Our target is a band gap of 2.829 eV for ZnSiN2 (R-3m), with a tolerance of 0.020 eV. The setting we vary is the biaxial strain in the (0001) plane, and each run uses PBEsol in SIESTA 5.4.2. The available settings are -3, -2, -1 and 0 %. Calculations at any other setting cannot be requested.

The search begins with a run at -1 %, which gives 2.567 eV.

That falls short of the target. To learn which way to move, we run a second calculation at 0 % and obtain 2.411 eV.

Fitting a straight line to the last two runs places the target at about -2.7 %. We take -3 %, the nearest available setting, which yields 2.835 eV.

This meets the target within the tolerance, and the search is complete after three runs.